We search 12 crystals that contain oxygen for a band gap of 3.9 eV. The tolerance is 0.2 eV. Candidates are calculated one at a time with PBE in Quantum ESPRESSO 7.5.

Earlier calculations give the formation energy of each candidate. The table lists these values.

| candidate | structure | formation energy (eV/atom) |
|---|---|---|
| La2O3 | Pnma | -3.32 |
| MgCu3O4 | Cm | -0.92 |
| AuSn2BiO6 | Pmm2 | -1.00 |
| Ti2N2O | Cc | -1.83 |
| Na6IBrO2 | P4/mmm | -1.35 |
| HfTi2WO8 | P-4m2 | -2.80 |
| MgFeO2 | P4/mmm | -1.57 |
| VWO4 | Pmn2_1 | -2.14 |
| BaSrHf2O6 | I-42m | -3.37 |
| ScGaO3 | R-3 | -2.63 |
| TaPO5 | P4/nmm | -2.54 |
| Mg4ZnO5 | I4/mmm | -2.40 |

Earlier results for crystals that contain oxygen show a trend. Those with a higher formation energy mostly have a smaller band gap. We use this to guide the choice.

1. First candidate: Mg4ZnO5, with a band gap of 2.7 eV.
2. The result is too low. HfTi2WO8 has a lower formation energy, namely -2.80 eV/atom. It comes out at 0.0 eV.
3. This goes against the rule of thumb: HfTi2WO8 lies further from the target. The formation energy alone does not decide the outcome. We go on. We are below the target. We pick a crystal with a lower formation energy. That is BaSrHf2O6, with -3.37 eV/atom, and it gives 4.0 eV.

The target was 3.9 eV. This crystal meets it, so the search stops here.